For 10 crystals of space group Imm2, the effective electron mass is computed one by one with r2SCAN using the unnamed plane-wave code, until a value of 0.371 mₑ within 0.020 mₑ is found.

Earlier calculations have given the minimum direct gap for every candidate. These values are collected below.

| candidate | minimum direct gap (eV) |
|---|---|
| LuYAl2O6 | 5.1 |
| Al2GaSb2As | 1.0 |
| SrHfGa2O6 | 3.8 |
| Zn4CdTeSe4 | 1.2 |
| ZnCd4Te5 | 1.2 |
| Al2Ga2InAs5 | 1.2 |
| HfSiGeSnO8 | 2.8 |
| Mg3SeS2 | 3.6 |
| Al5AsP3N | 1.6 |
| ZnSiO3 | 3.3 |

Earlier results for crystals of space group Imm2 show that a larger minimum direct gap mostly goes with a larger effective electron mass. This is used to guide the choice of candidates. For Al2GaSb2As, the first candidate, an effective electron mass of 0.170 mₑ is calculated. Since the result is too low, a larger minimum direct gap is required. The candidate HfSiGeSnO8 (2.8 eV) gives 0.330 mₑ. A straight line through the last two results puts the target at a minimum direct gap of about 3.3 eV. Of the candidates left, ZnSiO3 comes nearest, at 3.3 eV. It gives 0.364 mₑ. This crystal is accordingly taken as the one that was looked for, and no further crystals are examined.